**Screening crystals that contain potassium by minimum direct gap**

This search looks for a minimum direct gap of 2.5 eV, within 0.1 eV, among 8 crystals that contain potassium. Each candidate is calculated in turn with mBJ in VASP 6.6.1. We used structures relaxed previously with PBEsol.

We list the candidates together with their known mean atomic masses.

| candidate | structure | mean atomic mass (u) |
|---|---|---|
| K2PtS2 | Immm | 67.48 |
| KLiS2 | P6_3/mmc | 27.54 |
| K2Se | antifluorite | 52.39 |
| KLiTaNbO6 | R3 | 41.59 |
| K5SnAs3 | P2_1/c | 59.89 |
| KLaTi2O6 | Fm-3m | 36.97 |
| K3Sb | Fm-3m | 59.76 |
| KLaZr2O6 | Fm-3m | 45.64 |

Among crystals that contain potassium, those with a higher mean atomic mass mostly have a smaller minimum direct gap, according to earlier results. The search uses this trend.

We start with K2Se, which gives 4.6 eV.

The result is too high. We therefore pick a crystal with a higher mean atomic mass: K2PtS2, at 67.48 u. It gives 2.5 eV.

With this result inside the tolerance, the search identifies this crystal and stops.